The objective was a Debye temperature of 265 K, within 10 K, from one of 14 crystals that contain indium. Candidates were calculated one after another in SevenNet with SevenNet-0.

Known values of the mean atomic mass for the candidates are tabulated below.

```
candidate          mean atomic mass (u)
Al3InBP5 (Cm)                        36
InCu2BTe4 (I-4)                      95
In3SbAsP (P3m1)                      95
GaInBi2O6 (P-6m2)                    70
In5AsP4 (Imm2)                       77
AlIn3O6 (R-3)                        47
Al2In3As5 (Cm)                       77
In3SbAs2 (Cm)                       103
ScInN2 (P3m1)                        47
Ca3InO (Pm-3m)                       50
In3As2P (C222_1)                     88
In4N3F3 (C2)                         56
Sc3InN4 (P4/mmm)                     38
Sc3GaInN5 (R3m)                      39
```

The choice was guided by earlier results for crystals that contain indium, among which a higher mean atomic mass mostly went with a lower Debye temperature. The search started with AlIn3O6, which gave 442 K. Since the value exceeded the target, In5AsP4 was chosen for its higher mean atomic mass of 77 u. The result was 263 K. This crystal fulfilled the target, 265 K, and the search ended after two runs.